In this exercise we ask at which pressure the density of SnSeS (P3m1) reaches 5.711 g/cm³, within 0.010 g/cm³. We answer the question with LDA calculations in GPAW. The set of possible settings is fixed: runs can be made at 0, 0.5, 1 and 1.5 GPa, but not at any other value.

The first calculation, at 0 GPa, yields 5.518 g/cm³. Since the value is too low and pressure raises the density, there is no need to test settings on the other side. The next run, at 0.5 GPa, produces 5.603 g/cm³. Fitting a straight line through the last two runs, we expect the target at about 1.14 GPa, so the next run is at 1 GPa, the nearest possible setting. It gives 5.676 g/cm³. That moved us towards the target without reaching it, so the next run is further on, at 1.5 GPa. It gives 5.741 g/cm³. The search ends without a match. The neighbouring settings 1 GPa and 1.5 GPa give results on either side of the target of 5.711 g/cm³, but neither falls within the tolerance. The closer of the two is 1.5 GPa, with 5.741 g/cm³, and a straight line between the two results would reach the target at about 1.27 GPa.